This section asks which pressure gives LaNbO4 (C2/c) a mean nearest-neighbour distance of 1.9641 Å, within 0.0007 Å, and answers it with PBEsol calculations in VASP 6.6.1. Calculations can be done at 0, 4, 8 and 12 GPa and at no other setting.

Starting at 0 GPa, the result is 1.9737 Å. It is known that pressure usually brings the atoms closer together. With the current value too high, the search continues at 4 GPa, which yields 1.9692 Å. The last two runs, joined by a straight line, point to about 8.5 GPa. At 8 GPa, the nearest setting available, the result is 1.9642 Å. This is within the tolerance, and the search ends.

Every run described above is included in the table below, which keeps the order in which the runs were made.

| pressure (GPa) | mean nearest-neighbour distance (Å) |
|---|---|
| 0 | 1.9737 |
| 4 | 1.9692 |
| 8 | 1.9642 |